Maximum atomic spin moment as a selection criterion within sheets that contain phosphorus

Among 8 sheets that contain phosphorus, which has a maximum atomic spin moment of 2.350 μB, within 0.070 μB? To find out, we calculated the maximum atomic spin moment of one candidate at a time with rev-vdW-DF2 in VASP. For each candidate, the density of states near the Fermi level is already known from earlier calculations, as listed below.

| candidate | form | DOS within 0.2 eV of the Fermi level (states/eV per atom) |
|---|---|---|
| Mn2P2Te3S3 | single layer | 0.3 |
| Fe2PCl | single layer | 0.7 |
| Fe2PBr | 4 layers | 0.7 |
| CrPI | 4 layers | 0.6 |
| Mn2As3P2Cl3 | single layer | 0.3 |
| MnInPCl | 2 layers | 0.6 |
| MnPSe3 | 2 layers | 0.4 |
| MnCrP2S6 | single layer | 0.2 |

For sheets that contain phosphorus, earlier results indicate that the maximum atomic spin moment is mostly smaller where the density of states near the Fermi level is higher. The choice of candidates follows this trend. The search begins with MnPSe3. Its maximum atomic spin moment is 4.022 μB. This is too high, so the next candidate should have a higher density of states near the Fermi level. We chose Fe2PCl, with a density of states near the Fermi level of 0.7 states/eV per atom, which gives 2.182 μB. The result falls short of the target, which points to a crystal with a lower density of states near the Fermi level. For CrPI, with 0.6 states/eV per atom, the value is 2.363 μB. This crystal is the one we were looking for, and the search ends here.